This search looks for the pressure at which the lattice parameter a of PdPtGe2 (Pmn2_1) comes to 3.6479 Å, within 0.0040 Å. Each run uses PET-OMat-S in UPET 0.3.1. Only the values 0, 2.5, 5 and 7.5 GPa can be sampled in the calculations.

A first run at 0 GPa yields 3.7038 Å.

The last value was too high. It is known that pressure usually shortens the lattice parameters. This points to 2.5 GPa as the next setting. The run gave 3.6748 Å.

The last two runs, joined by a straight line, point to about 4.8 GPa. At 5 GPa, the nearest available setting, the result is 3.6498 Å.

This meets the target of 3.6479 Å within the tolerance. The search ends.